**Finding the pressure that gives ZrC (NiAs type) a desired density**

The aim here is to find the pressure at which ZrC (NiAs type) has a density of 6.61 g/cm³ to within 0.02 g/cm³. We address this with r2SCAN+rVV10+SOC in the unnamed code. Runs are available at 0, 5, 10 and 15 GPa and at no other settings.

A first run at 5 GPa returns 6.75 g/cm³.

The value so far is too high. Since pressure raises the density, the next run moved to 0 GPa, which gave 6.61 g/cm³.

This is close enough to 6.61 g/cm³ to satisfy the tolerance, and the search stops at this point.